Dependence of the volume per atom of Ba2ZrTiO6 (Fm-3m) on the strain along [001] under uniaxial stress

To find the strain along [001] under uniaxial stress for which the volume per atom of Ba2ZrTiO6 (Fm-3m) is 13.708 Å³ (within 0.008 Å³), I ran a series of rigid-ion Morse calculations in LAMMPS. Only -3.6, -2.4, -1.2 and 0 % can be used as settings.

Starting at −3.6 %, I obtain 13.547 Å³. I found the value to be too low. As stretching a crystal usually gives it more volume, the next setting to try was −2.4 %, and it gave 13.598 Å³. Drawing a straight line through the two most recent results puts the target at roughly +0.2 %. The nearest setting I can use is 0 %. It gives 13.710 Å³. The value is within the tolerance, so the search was complete after three runs.